# LiAlO2 (R-3m): determination of the share of Al replaced by Ga that yields a specified lattice parameter a

The aim is to find the share of Al replaced by Ga at which the lattice parameter a of LiAlO2 (R-3m) reaches 2.8478 Å, within 0.0060 Å. This is determined by calculations with revPBE in the unnamed code. Calculations are available only at 0, 33.3, 66.7 and 100 %.

The first run, at 66.7 %, gave 2.9279 Å. The value exceeds the target, and with a single point the direction of change is unknown. A second calculation at 100 % gave 2.9671 Å.

This moved away from the target. The direction was therefore reversed, and 0 % gave 2.8441 Å. This is within the tolerance of the target, and the search was ended after three runs.